**Step by step: reaching a chosen mean nearest-neighbour distance in BaCo2Bi2O (P4/mmm) by changing the biaxial strain in the (001) plane**

We want to find the biaxial strain in the (001) plane at which BaCo2Bi2O (P4/mmm) has a mean nearest-neighbour distance of 2.523 Å, allowing 0.001 Å either way. Each run is a calculation with PBE in VASP 6.6.1. Runs are available at -2.25, -1.5, -0.75 and 0 % and at no other settings.

Starting at 0 %, the calculation returns 2.527 Å.

A value that is too high can be corrected with some basic physics: stretching a crystal usually moves its atoms apart. So we move to -0.75 %. This gives 2.523 Å. This is within the tolerance of the target, so the search ends here after two runs.